### Screening crystals that contain bromine for a target formation energy

We ask which of 12 crystals that contain bromine has a formation energy of −1.930 eV/atom, within 0.060 eV/atom, and calculate the formation energy one candidate at a time with PBEsol in GPAW 26.7.0. Earlier calculations give the mean nearest-neighbour distance of each candidate, as the table lists.

| candidate | mean nearest-neighbour distance (Å) |
|---|---|
| Cd3Br4F2 (I4/mmm) | 2.41 |
| Rb2Cu2Br3Cl3 (Cm) | 2.58 |
| Cs2BrCl (P4/mmm) | 3.61 |
| KPbIBrCl (Pmmm) | 3.13 |
| ZnCdAsBr (R3m) | 2.49 |
| K3MoBr6 (Fm-3m) | 2.89 |
| Ba2Hf2Bi3Br3 (P-6m2) | 3.02 |
| Ag2BrCl (Amm2) | 2.75 |
| KGeI2Br (P4/mmm) | 3.04 |
| Rb2CaSnBrCl5 (Amm2) | 2.85 |
| CsSnBr2Cl (P4/mmm) | 3.06 |
| K2SeBr6 (Fm-3m) | 2.81 |

Earlier results for crystals that contain bromine show that those with a larger mean nearest-neighbour distance mostly have a lower formation energy. This guides the choice of candidates.

Our first calculation, on Cd3Br4F2, returns −1.237 eV/atom. Since the value lies above the target, we choose a larger mean nearest-neighbour distance and calculate K3MoBr6 (2.89 Å), which gives −1.327 eV/atom. Too high. The next candidate, KPbIBrCl, has a larger mean nearest-neighbour distance (3.13 Å) and yields −1.259 eV/atom. The rule of thumb fails for KPbIBrCl, whose result moves away from the target, showing that the mean nearest-neighbour distance does not settle everything. The search proceeds. Since the value lies above the target, we choose a larger mean nearest-neighbour distance and calculate Cs2BrCl (3.61 Å), which gives −1.954 eV/atom. The search therefore ends with this crystal after four runs.